The aim was to find the share of N replaced by C at which the lattice parameter c of Sc3InN4 (I4/mmm) came to 9.2200 Å, within 0.0200 Å. The runs used PBEsol in VASP. Only a fixed set of settings was available for the simulations: 0, 6.25, 12.5 and 25 %.

The first run, at 25 %, gave 9.2903 Å.

The first run had used the setting at one end of the range, and its value came out too high. That left only settings on one side, so the next run used 12.5 %, which gave 9.1816 Å. The search ended without a match. Between 12.5 % and 25 %, adjacent in the list of settings, the result passed through 9.2200 Å, but neither run was close enough. The nearer result belonged to 12.5 %, at 9.1816 Å. Drawing a straight line between the two suggested the target would be reached at roughly 16.9 %.